The question is at which pressure the mean nearest-neighbour distance of MgTe (wurtzite) reaches 2.74 Å, within 0.01 Å. Calculations with PBE in the unnamed code are used to answer it. No settings other than 0, 1.5, 3 and 6 GPa can be run.

At 0 GPa, the first calculation gives 2.82 Å.

The value so far is too high. It is known that pressure usually brings the atoms closer together. The next run therefore uses 3 GPa, which gives 2.75 Å.

This meets the target of 2.74 Å within the tolerance. Two runs were needed in total.